The aim is to find the share of As replaced by Sb at which the density of AlAs (zinc blende) reaches 3.600 g/cm³, within 0.020 g/cm³. Calculations with PBE in VASP 6.6.1 are used. Runs can be made at 0, 25, 50, 75 and 100 % and at no other settings.

We start at 75 % and obtain 3.996 g/cm³.

The value is too high. With a single run the direction is unclear, so a second run is made at 25 %. It gives 3.753 g/cm³.

The step was too small. Going further, to 0 %, gives 3.594 g/cm³.

With the target of 3.600 g/cm³ met within tolerance, no further run is needed. The search took three runs.

Interpolation between the runs places exactly 3.600 g/cm³ at about 0.9 %.